The question is which of 11 crystals that contain iron has a density of 17.5 g/cm³, within 0.2 g/cm³. I calculated the density for one candidate at a time, with LAK in VASP. The mean atomic mass is already known for each candidate. Here it is:

| candidate | structure | mean atomic mass (u) |
|---|---|---|
| LaFeO3 | cubic perovskite | 48.6 |
| TiFe2Sn | Heusler | 69.6 |
| FePt3 | Cu3Au type | 160.3 |
| FeCo3 | Cu3Au type | 58.2 |
| Y3Sc3FeSbP | Pm | 67.8 |
| MnFe | P4/mmm | 55.4 |
| Y3Sc3FeP2 | Amm2 | 57.7 |
| FeNi3 | Cu3Au type | 58.0 |
| ZrFe2Si2 | I4/mmm | 51.8 |
| FeSi2 | P4/mmm | 37.3 |
| FePd3 | Cu3Au type | 93.8 |

For crystals that contain iron, earlier results link the two properties. Those with a higher mean atomic mass mostly have a higher density. I picked candidates on that basis. I started with Y3Sc3FeSbP, which gives 4.8 g/cm³. This falls short. FePt3 has a higher mean atomic mass, 160.3 u, so I tried it next. It gives 17.4 g/cm³. That matches the target of 17.5 g/cm³. The search ends with this crystal, after two runs.